Among 12 crystals with the antifluorite structure, a crystal with a band gap of 7.35 eV, within 0.20 eV, was sought. Candidates were calculated one after another using G0W0@PBEsol in VASP 6.6.1. These calculations started from structures that had already been relaxed with PBEsol.

For each candidate, the mean atomic mass was known beforehand:

| candidate | mean atomic mass (u) |
|---|---|
| K2O | 31 |
| Pd2Si | 80 |
| Na2S | 26 |
| Rb2S | 68 |
| Li2S | 15 |
| Ni2Si | 48 |
| Li2Te | 47 |
| K2Se | 52 |
| Rb2Se | 83 |
| Na2O | 21 |
| Na2Te | 58 |
| Li2O | 10 |

Earlier results for crystals with the antifluorite structure showed that those with a higher mean atomic mass mostly had a smaller band gap. This guided the choice of candidates. The search began with Li2Te, whose band gap came out as 3.56 eV. The result was below the target, so the next candidate had a lower mean atomic mass. This was Li2O (10 u), which gave 7.38 eV. This crystal was accepted as the one sought, which ended the search.